## What biaxial strain in the (11-20) plane gives MgCdSn2O6 (R3) the in-plane stress we want?

We want the biaxial strain in the (11-20) plane at which MgCdSn2O6 (R3) has an in-plane stress of −5.397 GPa, to within 0.500 GPa, and we find it with PBE calculations in the unnamed plane-wave code. Runs are possible at -2.4, -1.2, +1.2 and +2.4 %, and at no other settings.

The search opens at −1.2 %, with a result of −2.730 GPa. With the current value too high, we can use a simple physical fact. More stretching needs more tensile stress. Following this, the search moves to −2.4 % and obtains −5.706 GPa. This meets the target of −5.397 GPa within the tolerance, so no further runs are needed. In all, the search took two runs. If we interpolate between the runs, exactly −5.397 GPa falls at about −2.28 %.